The question is which of 11 crystals that contain scandium reaches a band gap of 0.30 eV, to within 0.07 eV. Each candidate is calculated in turn using LDA in GPAW. The calculations used crystal structures that had been relaxed beforehand with PBEsol. Each candidate's mean atomic mass is known in advance and is given in the following table.

```
candidate,structure,mean atomic mass (u)
ScVAl2Sb2,F222,66
ScInSe3,I-4m2,79
LuScInN3,I4mm,63
ScV2N2Cl,P-6m2,35
Y3ScIn2N6,Pmmm,52
ScInSi2O7,C2,30
ScGaCu2O4,P312,38
ScZrHf2Si2Ge2,Pm,87
ScAuO2,P6_3/mmc,68
Sc2AlGa3P3N3,Cm,38
ScTe,NiAs type,86
```

Among crystals that contain scandium, a higher mean atomic mass has mostly come with a smaller band gap in earlier results. The search used this to decide which candidate to try. Starting with Sc2AlGa3P3N3, the calculated band gap is 1.28 eV. The result is above the target, so we choose a crystal with a higher mean atomic mass, namely Y3ScIn2N6 (52 u). It gives 0.38 eV. The value lies above the target. The next candidate, ScVAl2Sb2, has a higher mean atomic mass of 66 u and gives 0.00 eV. Since the value is too low, the next candidate is LuScInN3, with a lower mean atomic mass of 63 u. Its result is 0.34 eV. This crystal meets the target within the tolerance, which ended the search after four runs.